**Matching a wanted density within crystals of space group P3m1 that contain sulfur**

I searched 16 crystals of space group P3m1 that contain sulfur for a density of 2.218 g/cm³, allowing 0.100 g/cm³ either way, calculating one candidate at a time with SevenNet-l3i5 in SevenNet.

Here are the candidates with their mean atomic mass, which I had before the search.

| candidate | mean atomic mass (u) |
|---|---|
| Mg2SeS | 39.91 |
| Zn2Hg2SeS3 | 88.39 |
| NiCuSeS | 58.32 |
| MgZn2HgS4 | 60.49 |
| ZnCd2SeS2 | 72.22 |
| MgCd2Hg3S6 | 86.94 |
| Zn6TeS5 | 56.68 |
| Mg4MnS5 | 31.25 |
| Zn2Cd2SeS3 | 66.34 |
| Cd6TeSe2S3 | 88.02 |
| Mg2Cd2SeS3 | 56.07 |
| Cd2HgSeS2 | 94.75 |
| BeCd5Se3S3 | 75.35 |
| Zn2CdHg3S6 | 86.44 |
| MgCd2S3 | 57.55 |
| YAuSO | 83.48 |

Among crystals of space group P3m1 that contain sulfur, the earlier calculations mostly pair a higher mean atomic mass with a higher density. I applied this rule only to crystals of space group P3m1 that contain sulfur when choosing the next candidate.

1. I started with MgZn2HgS4, whose density came out as 4.449 g/cm³.
2. Since the result was too high, the next candidate needed a lower mean atomic mass. I chose Mg4MnS5, with 31.25 u, and got 2.275 g/cm³.

With this result within the tolerance, the search is over after two runs, and this is the crystal I was after.